Question: which of 10 point defects in crystals that contain aluminium has a substitution energy of 0.69 eV, within 0.10 eV? The substitution energy is calculated one candidate at a time with PBE+D3(BJ) in VASP 6.6.1. The candidates and their changes in volume per atom, as found in earlier calculations, are as follows.

| candidate | crystal structure | defect | change in volume (%) |
|---|---|---|---|
| Al4Te2SeS | P3m1 | Zn-doped, cell of 32 atoms | -1.62 |
| Al3AsP2 | P3m1 | Se-doped, cell of 48 atoms | 0.50 |
| Al4Se3S | P3m1 | Cl-doped, cell of 32 atoms | 0.38 |
| AlBPN | P-6m2 | Sn-doped, cell of 36 atoms | 0.54 |
| Al2SeS | R3m | Pb-doped, cell of 28 atoms | 0.56 |
| Al3InO6 | R3 | Ge-doped, cell of 40 atoms | 1.81 |
| Al2GaB3P3N3 | P-62m | Si-doped, cell of 36 atoms | -3.69 |
| Li2AlInS4 | I-4 | Ga-doped, cell of 32 atoms | -1.65 |
| Al2B2AsPN2 | P-6m2 | Te-doped, cell of 32 atoms | 0.59 |
| Al2Cu2Bi2S3Cl8 | P6_3/m | Sb-doped, cell of 34 atoms | -0.58 |

The choice of candidates follows a trend seen earlier for point defects in crystals that contain aluminium. Those with a larger change in volume per atom mostly have a higher substitution energy. Starting with Ge-doped Al3InO6: 5.82 eV. The result is too high. Moving to a smaller change in volume per atom, Zn-doped Al4Te2SeS at -1.62 % gives 0.70 eV. This crystal is the one that was looked for, and the search ends.